Density across crystals of space group I4/mmm that contain hydrogen: locating a target value

The search covers 8 crystals of space group I4/mmm that contain hydrogen, looking for a density of 2.85 g/cm³ with a tolerance of 0.30 g/cm³. Each candidate is calculated separately with PBE in the unnamed code. For all candidates, the mean atomic mass is available beforehand:

```
candidate  mean atomic mass (u)
Sr2NbH4                   38.88
HgH3                      50.90
ZrH5                      16.04
TiH2                      16.63
BaH                       69.17
BiH                      104.99
In2H5                     33.53
Ca3H                      30.31
```

The choice is guided by earlier results for crystals of space group I4/mmm that contain hydrogen: in these, a higher mean atomic mass mostly comes with a higher density.

For TiH2, the first candidate, the result is 3.84 g/cm³.

The next candidate, ZrH5, has a lower mean atomic mass of 16.04 u, chosen because the last result was too high. Its result is 3.11 g/cm³.

This crystal is the one sought, which ends the search after two runs.